The question is which of 14 crystals that contain indium has a band gap of 1.8 eV, within 0.1 eV. The band gap is calculated with mBJ in VASP 6.6.1, for one candidate at a time. The geometry of each crystal was relaxed beforehand, using r2SCAN. The candidates and their known values of mean atomic mass are shown below.

| candidate | structure | mean atomic mass (u) |
|---|---|---|
| AlGa4In3P8 | Pm | 56.13 |
| InAs | zinc blende | 94.87 |
| Sc2Al3InN6 | P-3m1 | 30.81 |
| GaIn3S4 | I-42m | 67.80 |
| AlIn2BSb4 | Cm | 94.31 |
| YSc2InN4 | P4/mmm | 43.71 |
| In2SbP | P3m1 | 95.59 |
| Sc2AlIn2N5 | R3m | 41.66 |
| GaInS3 | P6_3/mmc | 56.14 |
| InS | I4/mcm | 73.44 |
| NaInW2O8 | I-4 | 52.79 |
| Al2GaInO6 | Cm | 33.45 |
| GaIn4Sb5 | I-4 | 113.78 |
| MgZnIn4O8 | F-43m | 48.35 |

For crystals that contain indium, a higher mean atomic mass mostly goes with a smaller band gap. The search uses this as a guide.

The first candidate is MgZnIn4O8. Its band gap comes out as 3.6 eV.

The result is too high. The next candidate is InS, with a higher mean atomic mass of 73.44 u. It gives 0.7 eV.

A linear estimate from the last two results places the target near a mean atomic mass of 63.92 u. The closest remaining candidate is GaIn3S4 (67.80 u). It gives 0.7 eV.

Since this is too low, AlGa4In3P8 is chosen next. Its mean atomic mass, 56.13 u, is lower. It gives 1.8 eV.

This crystal fits. Four runs were made in all.